Using LDA in GPAW, I searched for the pressure at which Be4TeO7 (F-43m) has a band gap of 0.992 eV, to within 0.020 eV. I used structures relaxed with PBEsol as input for these calculations. The available runs cover 0, 3, 6 and 12 GPa and nothing in between.

My first calculation is at 12 GPa. It gives 1.391 eV. My first run used a setting at one end of the available range, and the value came out too high. That left only the settings on one side. I ran 3 GPa next, and it gave 1.102 eV.

The linear estimate from the last two points is −0.4 GPa. I take 0 GPa as the nearest available setting. It gives 0.999 eV. This result meets the target within the tolerance, and three runs were enough.